The question here is which of 9 crystals of space group Cm has a volume per atom of 24.638 Å³, within 0.700 Å³, with the volume per atom calculated for one candidate at a time at the PBEsol level in SIESTA 5.4.2. The mean atomic mass of every candidate is already known and is listed in the following table.

```
candidate	mean atomic mass (u)
In6As5P	91.21
Ga4InSb5	100.25
AlGa5SbN5	47.28
Mg5HgSe5S	62.42
Mg2CuGeO4	31.10
Al2B4P3N3	19.35
Zr2HfMoC2N2	63.62
Si3Ge3Sn2	67.45
Hg4TeSe3	145.86
```

Earlier results for crystals of space group Cm point to a common trend: where the mean atomic mass is higher, the volume per atom is mostly larger as well. This relation guided the choice of candidates.

Beginning with AlGa5SbN5, one obtains a volume per atom of 14.103 Å³.

Because the last value is too low, Ga4InSb5 is chosen next for its higher mean atomic mass of 100.25 u, yielding 30.147 Å³.

Joining the last two results by a straight line suggests a mean atomic mass near 82.06 u. The nearest remaining candidate is In6As5P, with 91.21 u, for which the result is 28.230 Å³.

Drawing a straight line through the two most recent results places the target at a mean atomic mass of roughly 74.27 u, which leads to Si3Ge3Sn2 (67.45 u) and a result of 24.873 Å³.

This value matches the target of 24.638 Å³ within the tolerance, so this crystal is the one sought.